## Searching among crystals that contain silver for a target formation energy

Which of 10 crystals that contain silver has a formation energy of -1.18 eV/atom, within 0.05 eV/atom? To find out, the formation energy was calculated for one candidate after another with PBEsol in GPAW 26.7.0.

Values of the volume per atom from earlier calculations are available for all the candidates and are listed in the table.

\begin{tabular}{lrr}
\hline
candidate & structure & volume per atom (Å³) \\
\hline
LiAgSe & P2\_1 & 18.24 \\
Cs2InAgBr2Cl4 & I4/mmm & 29.49 \\
AgAu2 & Immm & 17.04 \\
MgAg7 & P-6m2 & 16.79 \\
TiAg3 & I4/mmm & 16.45 \\
MgAgHBr2 & P2/m & 20.44 \\
Co2Cu3Ag & Pm & 12.03 \\
Sc2AgGeN4 & P-6m2 & 12.73 \\
Lu2AgGe2 & P4/mbm & 19.75 \\
Ag2PdSn & P3m1 & 17.93 \\
\hline
\end{tabular}

The choice of candidates was guided by earlier results for crystals that contain silver, in which a larger volume per atom is mostly accompanied by a lower formation energy.

The calculation for MgAg7, the first candidate, gives -0.09 eV/atom. The value is above the target, so the next candidate has a larger volume per atom. This is Cs2InAgBr2Cl4 (29.49 Å³), which gives -1.40 eV/atom. Since the result is too low, I moved to MgAgHBr2, whose volume per atom is smaller at 20.44 Å³, and this gives -0.60 eV/atom. The search therefore ended without a match. On the basis of the results so far and the rule guiding the search, the crystal being sought should have a volume per atom between 20.44 Å³ and 29.49 Å³, yet none of the untried candidates falls within that range. The closest result was that of Cs2InAgBr2Cl4, at -1.40 eV/atom.